Among 10 crystals of space group P6/mmm, we looked for a mean nearest-neighbour distance of 1.89 Å to within 0.03 Å, calculating one candidate at a time with PBEsol in VASP. The candidates and their already known mean atomic masses were as follows.

```
candidate  mean atomic mass (u)
CaAu5                       171
WO3                          58
LaAg3Si2                     86
ScPt5                       170
YPt5                        177
LaPt5                       186
LaZn3Si2                     65
KYAg10                      101
WS2O                         66
YCr6Ge6                      64
```

Earlier results had shown that, for crystals of space group P6/mmm, the mean atomic mass and mean nearest-neighbour distance mostly rise together, a higher mean atomic mass going with a larger mean nearest-neighbour distance. This informed the choice.

A first calculation for ScPt5 gave 2.69 Å.

The value was above the target. We moved to a lower mean atomic mass and took WO3 (58 u), which gave 1.91 Å.

The result was within the tolerance, and the search ended with this crystal.